**Finding the biaxial strain in the (010) plane that gives HfTiSi2Ge2 (F222) a chosen volume per atom**

For HfTiSi2Ge2 (F222), we search for the biaxial strain in the (010) plane that brings the volume per atom to 16.579 Å³, accepting any result within 0.020 Å³. All runs use CHGNet 0.3.0 in the chgnet package. Runs are available at -1.6, -0.8, 0, +0.8 and +1.6 % and at no other settings.

Starting at -0.8 %, we get a result of 16.382 Å³. The value obtained so far is too low. Since stretching a crystal usually gives it more volume, the next run uses +0.8 %, which gives 16.584 Å³. That is within the tolerance, and the search stops here, after two runs in total. Interpolation between the runs puts the setting for 16.579 Å³ itself at about +0.760 %.